Out of 10 crystals of space group P3m1, one is sought whose minimum optical phonon frequency equals 13.36 cm⁻¹ within 0.50 cm⁻¹. The minimum optical phonon frequency is computed candidate by candidate with SevenNet-l3i5+D3(BJ) in SevenNet 0.13.0. The following table gives the known mean atomic mass of each candidate.

```
candidate   mean atomic mass (u)
In4Te2SeS                 103.19
HgPb2I6                   152.93
ZnPb2I6                   137.91
Cd3HgSe2S2                 94.99
AlIn2Sb2As                 95.84
Sn2I3Br                   116.34
GaIn3Se4                   91.26
In4Se3S                    91.03
CdPb2I6                   143.13
Ga3InS4                    56.53
```

Among crystals of space group P3m1, a higher mean atomic mass mostly goes with a smaller value of the minimum optical phonon frequency, according to earlier results. The search uses this relation.

The search starts with HgPb2I6, which gives 10.09 cm⁻¹.

Too low a value calls for a lower mean atomic mass. The candidate ZnPb2I6, with 137.91 u, is calculated next and gives 10.08 cm⁻¹.

The rule of thumb fails for ZnPb2I6, whose result lies further from the target. Other factors besides the mean atomic mass must play a role. The search proceeds. Since the result is too low, a candidate with a lower mean atomic mass is chosen. Sn2I3Br has a mean atomic mass of 116.34 u and gives 13.55 cm⁻¹.

This is the crystal that was looked for. No further candidate needs to be examined.